This section determines the biaxial strain in the (001) plane for which HfTiVN3 (I4mm) attains a density of 8.632 g/cm³, to within 0.030 g/cm³, using MACE-MPA-0 calculations in MACE 0.3.16. Only the settings -2.4, -1.2, 0, +1.2 and +2.4 % are available for the runs.

The search begins at -1.2 %, where the result is 8.752 g/cm³.

Stretching a crystal usually lowers its density, as is known from physics. With the current value too high, this fixes the side on which the next setting lies, and +1.2 % was therefore run. Its result was 8.500 g/cm³.

A straight line through the last two results reaches the target at about -0.1 %. The nearest available setting is 0 %, which gives 8.626 g/cm³.

This result lies close enough to the target, so no further runs are needed.